At which biaxial strain in the (010) plane does PdPt3Si3Ge (Pm) have an in-plane stress of 4.8 GPa, within 0.5 GPa? Calculations with PBE in VASP 6.6.1 provide the answer. Runs exist for -3, -1.5, +1.5 and +3 % and for no other settings, so the question has to be answered on this grid.

Our first run is at +1.5 %. It gives 2.9 GPa.
As more stretching needs more tensile stress, and the present value is too low, the search moves towards +3 %. With this setting we obtain 4.7 GPa.
This agrees with the target within the tolerance, which concludes the search.